# Target lattice parameter a of SnSe2 (I-42d) and the corresponding share of Se replaced by S

Calculations with r2SCAN in the unnamed plane-wave code were used to find the share of Se replaced by S at which SnSe2 (I-42d) attains a lattice parameter a of 6.014 Å, within 0.020 Å. No settings other than 0, 25, 75 and 100 % can be used in the calculations.

Initially, a value of 6.063 Å was obtained at 25 %. As the value was too high and the direction of change was not yet known, a second run was made at 0 %. It gave 6.093 Å. By a linear estimate, the target is reached at about 66 %. The run at the nearest setting, 75 %, yielded 5.978 Å. The search was concluded without success. Neighbouring settings 25 % and 75 % give results on either side of 6.014 Å, but outside the tolerance. A linear estimate puts the target at roughly 54 %, while the best available result is 5.978 Å, for 75 %.